The question here is which of 14 crystals of four elements has a volume per atom of 11.62 Å³, within 0.10 Å³. The volume per atom is calculated with LDA+U in SIESTA 5.4.2, one candidate at a time.

The mean atomic mass of each candidate is already known and is listed below.

```
candidate,structure,mean atomic mass (u)
Ba2ZrTiO6,P4/mmm,50.97
CaZrPb2O6,P4mm,64.17
Ca2NiPtO6,P-3m1,42.99
HfTiPb2O6,I4/m,73.68
Mg2CrMoO8,Amm2,27.05
Ta3SbN4O4,Cm,65.39
ScGaCu2O4,P-3m1,38.22
ZrGeSn2O8,Cmm2,44.11
Zr2TiSnO8,I-4m2,39.75
SiGeSn2O8,Cmm2,38.84
Ba2TiSnO6,Fm-3m,53.72
Ba2HfTiO6,P4/mmm,59.70
Li8SiSnO8,Amm2,18.35
ZrTiPb2O6,P4/mmm,64.95
```

In earlier results for crystals of four elements, the volume per atom was mostly larger when the mean atomic mass was higher. The next candidate is chosen with this in mind. For the first candidate, SiGeSn2O8, the volume per atom comes out as 10.26 Å³. Too low. Moving to a higher mean atomic mass, the search takes Ba2TiSnO6, at 53.72 u, which returns 13.15 Å³. A straight line through the two latest results meets the target at a mean atomic mass of about 45.84 u, so the next candidate is ZrGeSn2O8, at 44.11 u. It yields 11.58 Å³. So this is the crystal that was looked for, and no further candidates need to be checked.